Target for PtRu9 (P-6m2): a lattice parameter a of 2.7282 Å, within 0.0020 Å. I change the pressure and calculate each setting with GFN1-xTB in tblite. The settings open to me are 0, 2.5, 5 and 10 GPa, and nothing else.

At 0 GPa the result is 2.7375 Å.

Result is too high. From physics, pressure usually shortens the lattice parameters. Next I ran 2.5 GPa, and it gave 2.7277 Å. Close enough to 2.7282 Å. Search done.